### A wanted ionisation energy within a set of films with (110) faces

We have 14 films with (110) faces and want one with an ionisation energy of 5.44 eV, give or take 0.06 eV. The ionisation energy is calculated with PBE, using VASP 6.6.1, for one crystal at a time. The crystal structures were relaxed beforehand with a different method, PBEsol.

From earlier calculations we already know the band gap of every candidate. These values are collected in the following table.

| candidate | crystal structure | film | band gap (eV) |
|---|---|---|---|
| SiO2(110) | rutile | 14.8 Å | 3.896 |
| AlN(110) | zinc blende | 4.6 Å | 1.598 |
| BN(110) | – | 8 Å, B at the surface | 2.450 |
| CaCl2(110) | fluorite | 9.4 Å | 4.632 |
| InP(110) | zinc blende | 16.6 Å | 1.038 |
| GaCuSe2(110) | I-42d | 9.9 Å | 1.044 |
| AgGaS2(110) | I-42d | 6.0 Å | 1.787 |
| AlIn2N3(110) | – | 11 Å, Al at the surface | 0.348 |
| CdGeP2(110) | I-42d | 6.1 Å | 0.613 |
| Lu2Si2O7(110) | C2/m | 15.8 Å | 4.239 |
| C(110) | diamond | 10.1 Å, H-capped | 2.068 |
| CuBS2(110) | I-42d | 7.0 Å | 1.444 |
| CsCl(110) | rock salt | 9.7 Å | 4.317 |
| BP(110) | zinc blende | 16.0 Å | 0.370 |

We can use what is known about films with (110) faces. In earlier results, those with a larger band gap mostly had a higher ionisation energy, and we choose the next candidate accordingly.

1. Our first calculation is for AlIn2N3(110), with a result of 5.24 eV.
2. That is too low, so we turn to a crystal with a larger band gap: CdGeP2(110), with 0.613 eV. It gives 5.42 eV.

This crystal is the one we were looking for, since its result lies within the tolerance of the target.